This search aimed to find, among 15 crystals of space group C2/m that contain sulfur, one whose volume per atom came within 0.600 Å³ of 14.806 Å³. Each candidate was calculated in turn with SevenNet-0 using SevenNet.

The following table lists the known mean atomic mass of each candidate.

| candidate | mean atomic mass (u) |
|---|---|
| Mg5ZnS6 | 31.61 |
| Sn6SeS5 | 79.29 |
| NaSbS2 | 52.22 |
| Ni3Bi2S2 | 94.02 |
| MgTi2Se2S2 | 48.87 |
| Ba2BiSbS6 | 79.78 |
| Li2VFeS4 | 31.11 |
| Ge4Te2SeS | 82.09 |
| Y4NbBi2SbS14 | 65.32 |
| Sn4Te2SeS | 105.13 |
| Pb4Te2SeS | 149.38 |
| Cr2CuS4 | 42.25 |
| Li2CS3 | 20.35 |
| Pd3Bi2S2 | 114.48 |
| La8TeSe2SO8 | 77.84 |

Previous results for crystals of space group C2/m that contain sulfur indicated that the mean atomic mass and the volume per atom mostly rose together, with a higher mean atomic mass usually meaning a larger volume per atom. This informed the selection. Starting with Pb4Te2SeS, the volume per atom was found to be 31.955 Å³. As the result lay above the target, Li2VFeS4 was taken next for its lower mean atomic mass of 31.11 u, and it gave 14.958 Å³. The search therefore ended with this crystal, which came within the tolerance of the target.